## Searching crystals of space group Pm that contain phosphorus for a target longitudinal speed of sound

Here the question is which of 13 crystals of space group Pm that contain phosphorus gives a longitudinal speed of sound of 4.029 km/s. A deviation of 0.070 km/s is allowed. The longitudinal speed of sound is calculated candidate by candidate, using PET-OMAD-S in UPET. The table lists the mean atomic mass of each candidate. These values are already known.

| candidate | mean atomic mass (u) |
|---|---|
| TaNbSbPS2 | 82 |
| In4As3P | 89 |
| In4As2PN | 82 |
| Al4SbAs2P | 51 |
| GaIn3SbAs2P | 90 |
| AlGa3Sb3P | 79 |
| Al5InAs3P3 | 47 |
| B12BiSb2As3P6 | 41 |
| AlSb3As3P | 81 |
| AlGa3As2P2 | 56 |
| Al3GaSb3P | 68 |
| Al5In3Sb3As2P3 | 68 |
| AlIn3As3P | 78 |

Earlier results cover crystals of space group Pm that contain phosphorus. In them, the longitudinal speed of sound is mostly lower where the mean atomic mass is higher. This helps decide which candidate to try.

Start with B12BiSb2As3P6. The calculation gives 7.275 km/s. This lies above the target. A higher mean atomic mass should help. GaIn3SbAs2P is taken next, with a mean atomic mass of 90 u. The result is 4.023 km/s. The search ends here. This crystal is the one sought.